For TaNbIr2 (P4/mmm), runs with PBEsol in VASP 6.6.1 were used to locate the biaxial strain in the (001) plane that gives a density of 17.213 g/cm³ ± 0.030 g/cm³. Calculations are available only at the following settings: -1.6, -0.8, 0, +0.8 and +1.6 %.

At −0.8 %, the initial calculation yields 17.678 g/cm³.

As stretching a crystal usually lowers its density, and the value obtained so far was too high, the search continued with 0 %. The result was 17.524 g/cm³.

A straight line through the last two runs reaches the target at about +1.62 %. The nearest available setting is +1.6 %, which gives 17.200 g/cm³.

The search therefore ends, having required three runs in total.